The search covers 14 crystals of space group P3m1 and looks for a Debye temperature of 169.2 K, allowing 10.0 K. Candidates are calculated singly with PET-OMat-S+D3(BJ), using UPET. For all candidates the mean atomic mass is known in advance, as the following table shows.

| candidate | mean atomic mass (u) |
|---|---|
| ZnCdHgSe3 | 103 |
| LuY2Ni3Sb3 | 99 |
| Zn3CdTe2SeS | 84 |
| ZnBeTeSe | 70 |
| CdHgS2 | 94 |
| ZnCdTe2 | 108 |
| GaIn5P6 | 69 |
| Zn2Hg2TeSe2S | 106 |
| AlBN2 | 16 |
| ZnHg2SeS2 | 102 |
| Al3As2P | 44 |
| AlGa2In3As6 | 80 |
| HgCdSe2 | 118 |
| ZnCdHgTe3 | 127 |

The choice is guided by earlier results for crystals of space group P3m1, where the Debye temperature is mostly lower when the mean atomic mass is higher.

Beginning with AlGa2In3As6, the workflow obtains a Debye temperature of 267.4 K. Since the result lies above the target, a crystal with a higher mean atomic mass is taken next: CdHgS2, at 94 u, which gives 180.2 K. A linear estimate based on the last two results points to a mean atomic mass of about 96 u, so LuY2Ni3Sb3, whose mean atomic mass of 99 u is nearest among those left, is calculated next. It gives 354.9 K. Here the rule of thumb fails: LuY2Ni3Sb3 moves the result away from the target, showing that the mean atomic mass alone does not determine it. The workflow continues with another candidate. With the last result too high, HgCdSe2 is chosen next for its higher mean atomic mass of 118 u. Its calculation gives 153.3 K. Drawing a straight line through the two most recent results places the target near a mean atomic mass of 117 u. The nearest remaining crystal is ZnCdTe2, at 108 u, which yields 172.2 K. This crystal is therefore the one the search was looking for, and the search ends after five runs.